## Finding the share of Pb replaced by Mg that gives PbSe (rock salt) a target bulk modulus

The question addressed here is what share of Pb replaced by Mg gives PbSe (rock salt) a bulk modulus of 54.73 GPa, to within 0.30 GPa. Each step is a calculation with PBEsol, carried out in VASP 6.6.1. The available settings are limited to 0, 25, 50, 75 and 100 %.

The search begins at 50 %, which yields 56.90 GPa. As the result exceeds the target and one run cannot indicate the way to go, a further calculation is done at 25 %, with a result of 55.40 GPa. The change was in the right sense but insufficient, so 0 % is tried, with a result of 53.91 GPa. Neither 0 % nor 25 % gives a result within the tolerance, although 54.73 GPa lies between them. Of the two, 25 % is nearer, with 55.40 GPa. A linear estimate between the two results puts the target at about 14 %.